Search over biaxial strain in the (001) plane for a target density in MnS2 (Pnma)

The target is a density of 4.18 g/cm³ for MnS2 (Pnma), with a tolerance of 0.01 g/cm³. We vary the biaxial strain in the (001) plane and compute each setting with PBEsol in Quantum ESPRESSO. Runs are possible only at -0.8, 0, +0.8 and +1.6 %, and the search therefore stays within this set.

Starting at 0 %, we find 4.22 g/cm³.

The current value is too high. Since stretching a crystal usually lowers its density, the search moves to +0.8 %, which gives 4.18 g/cm³.

With this result inside the tolerance around the target of 4.18 g/cm³, the search concludes after two runs.